Among 13 crystals of space group Amm2, we look for one whose maximum zone-centre phonon frequency without LO shift comes to 780.1 cm⁻¹, with a tolerance of 30.0 cm⁻¹. We compute the maximum zone-centre phonon frequency without LO shift candidate by candidate, using PBEsol in the unnamed code.

The table below lists the mean nearest-neighbour distance for each candidate, taken from earlier calculations.

| candidate | mean nearest-neighbour distance (Å) |
|---|---|
| Ni2Pd4Si3 | 2.36 |
| TaWMoP3 | 2.46 |
| Ti3SiN2 | 2.08 |
| Zr3Ta5N8 | 2.20 |
| Al2In2SbP3 | 2.46 |
| SrZrSi2 | 2.66 |
| Ta2NbCN2 | 2.09 |
| Ti3W3Si4 | 2.46 |
| CsCN | 1.85 |
| Ta3NbO10 | 1.87 |
| MgZnCd2Te4 | 2.71 |
| Ta2Si3Ge | 2.68 |
| WMoSi2Ge2 | 2.62 |

Earlier results for crystals of space group Amm2 show that those with a larger mean nearest-neighbour distance mostly have a lower maximum zone-centre phonon frequency without LO shift. I use this to guide the choice.

1. The search opens with Ni2Pd4Si3, which gives 388.0 cm⁻¹.
2. Since the last value is too low, the next candidate is Ta2NbCN2, with a smaller mean nearest-neighbour distance of 2.09 Å. We obtain 767.3 cm⁻¹.

The result falls within the tolerance, so this is the crystal the search is after.